## Searching over share of Ni replaced by Pd for a target volume per atom in YAlNi (P-62m)

For YAlNi (P-62m) I wanted the share of Ni replaced by Pd at which the volume per atom reaches 18.805 Å³, within 0.090 Å³. I searched for it with PBEsol calculations in VASP 6.6.1. The settings are limited to 0, 33.3, 66.7 and 100 %, so any run has to use one of them.

The search began at 0 %, with a result of 17.597 Å³. Starting from the extreme setting gave a result below the target, so there was only one direction left to go. I moved to 33.3 %, and the result was 18.178 Å³. A straight line through the last two runs reaches the target at about 69 %. The nearest setting available is 66.7 %, and it gave 18.833 Å³. Since this lies within the tolerance, no further runs were needed. The search took three runs in total.